It is to be determined at which biaxial strain in the (0001) plane the volume per atom of MnB2 (P6/mmm) is 7.46 Å³, with a tolerance of 0.02 Å³. PET-OMat-S calculations in UPET 0.3.1 are used for this. Runs are possible at -1.6, -0.8, 0, +0.8 and +1.6 % and at no other settings.

A first run was made at +0.8 %, giving 7.63 Å³. Because stretching a crystal usually gives it more volume, a value that is too high indicates on which side the next setting should lie. The run is therefore made with −0.8 %. It gives 7.45 Å³. The tolerance is met, so the search is ended here. Interpolation between the runs places the exact value of 7.46 Å³ at about −0.711 %.